The task is to identify which of 12 crystals that contain lead has a formation energy of -0.386 eV/atom within 0.090 eV/atom. Candidates are calculated one after another with PBE, using the unnamed code. For each candidate, the volume per atom has been obtained in earlier calculations. These values are collected in the table below.

```
candidate           volume per atom (Å³)
Ca4SnPbO8 (P2/m)                  13.843
Cs2TlPb3I9 (P-3m1)                51.998
CdHgSn2PbS5 (I4mm)                24.140
Ni3Pb2S2 (R-3m)                   18.419
Ge3PbTe2SeS (Pm)                  27.298
SrRu2PbO6 (P4mm)                  12.553
Zn3Cd2PbSe6 (Cm)                  26.999
Ge3Pb (P-4m2)                     28.477
Si3PbO8 (Cmmm)                     9.510
SrSc4PbO8 (Amm2)                  13.056
Hg2Pb2SeS3 (R3m)                  32.239
MgSc2PbO6 (P-6m2)                 12.869
```

For crystals that contain lead, a larger volume per atom has been found in earlier results to go mostly with a higher formation energy, and the selection was guided accordingly.

1. The search is started with Hg2Pb2SeS3, which gives -0.245 eV/atom.
2. With the result above the target, Ge3Pb is selected next for its smaller volume per atom of 28.477 Å³. This yields 0.175 eV/atom.
3. For Ge3Pb, the deviation from the target increased rather than decreased, indicating that the volume per atom does not fully account for the result. The search proceeds nonetheless. Since the value is too high, the search moves to a smaller volume per atom. For Ni3Pb2S2, with 18.419 Å³, -0.329 eV/atom is obtained.

This is within the tolerance of the target, -0.386 eV/atom, and this crystal is therefore identified as the one sought. The search ended after three runs.